### Crystal selection by Young's modulus among crystals of space group P4mm

Among 12 crystals of space group P4mm, a crystal with a Young's modulus of 31.2 GPa (tolerance 6.0 GPa) is sought. Each candidate is calculated separately with PET-MAD-S 1.6 in UPET 0.3.1.

The candidates and their mean nearest-neighbour distance, as obtained in earlier calculations:

```
candidate,mean nearest-neighbour distance (Å)
CuAu2Sn,2.676
Rb2Na2PBr,3.076
YVCu2Si4,2.501
CsSrBrCl2,3.051
NaSr2CBr,2.731
K2Mg2SbP,2.994
K2Ag2TeSe,3.044
MgV3Cu3Pd,2.581
ZnIrRuSn,2.660
La2AsClF2,2.696
La2Ga4Pd3Ir,2.665
YPd3Ge,2.517
```

In earlier results for crystals of space group P4mm, crystals with a larger mean nearest-neighbour distance mostly had a lower Young's modulus, and this is used to direct the search.

For YVCu2Si4, the first crystal calculated, the Young's modulus comes out as 177.3 GPa.

Since the value exceeds the target, the search moves to a larger mean nearest-neighbour distance. K2Mg2SbP, at 2.994 Å, gives 48.6 GPa.

Assuming a linear relation between the last two points gives 3.061 Å. The remaining candidate closest to this in mean nearest-neighbour distance is CsSrBrCl2 (3.051 Å). Its value is 21.2 GPa.

The two most recent results, on a straight line, reach the target at a mean nearest-neighbour distance of approximately 3.030 Å. Calculated next: K2Ag2TeSe (3.044 Å), with 35.7 GPa.

The search is complete: the crystal sought has been identified after four runs.